Progress report: searching crystals that contain nitrogen for a given Young's modulus

The task is to find, among 13 crystals that contain nitrogen, a crystal whose Young's modulus is 79.3 GPa to within 10.0 GPa. Each candidate is calculated separately using UPET with PET-OMat-S. For each candidate, the formation energy from earlier calculations is listed below.

```
candidate,structure,formation energy (eV/atom)
Zr3HfAl4N8,P-3m1,-1.199
ScGaInBN4,P2/m,-0.510
BaLi4N2,I4_1/amd,-0.442
In4As2PN,R3m,-0.017
YAl2InN4,P-42m,-0.960
HfVCN,R3m,-1.043
ScAl5N6,R3,-1.466
Sc4AlN5,I4/m,-1.755
Al4GaInN6,P3m1,-0.992
ZnGeN2,R-3m,0.182
In5AsP3N,Cc,-0.110
YSc3In2N6,Pmm2,-1.151
HfTi3AlN3,P-3m1,-1.453
```

For crystals that contain nitrogen, the Young's modulus is mostly lower where the formation energy is higher, according to earlier results. This guided my choice. The first calculation, for YAl2InN4, gives 154.8 GPa. Since the result is too high, I moved to ScGaInBN4, whose formation energy is higher at −0.510 eV/atom. The result is 110.8 GPa. From a linear estimate over the last two runs, the formation energy should be about −0.188 eV/atom. The closest remaining candidate is In5AsP3N at −0.110 eV/atom, which gives 79.7 GPa. This meets the target: In5AsP3N gives 79.7 GPa, after three runs in total.